**Sr3Fe2CuO6 (P4/mmm): net spin moment per atom against biaxial strain in the (001) plane**

We search for the biaxial strain in the (001) plane that brings the net spin moment per atom of Sr3Fe2CuO6 (P4/mmm) to 0.46 μB. The tolerance is 0.01 μB. All runs use PBEsol in the unnamed code. The settings available for runs are -1.6, -0.8, 0, +0.8 and +1.6 %, and no others.

First run: at 0 %, the value is 0.50 μB. Too high so far. To find the direction, we try -1.6 %. The result is 0.45 μB. The tolerance is met, so the search ends. It took two runs in total. An interpolation between the runs puts exactly 0.46 μB at roughly -1.280 %.